**Cd3Pd3Sb2 (Pm): finding the right biaxial strain in the (010) plane for a target volume per atom**

Looking for the biaxial strain in the (010) plane that puts the volume per atom of Cd3Pd3Sb2 (Pm) at 19.104 Å³ to within 0.020 Å³, using LDA calculations in SIESTA 5.4.2. The available settings are limited to 0, +1, +2 and +3 %, and the answer must be sought among these.

First run at +2 %: 18.977 Å³. With the value too low and knowing that stretching a crystal usually gives it more volume, we step over to +3 %. That run gives 19.110 Å³. Close enough to 19.104 Å³, so we're done.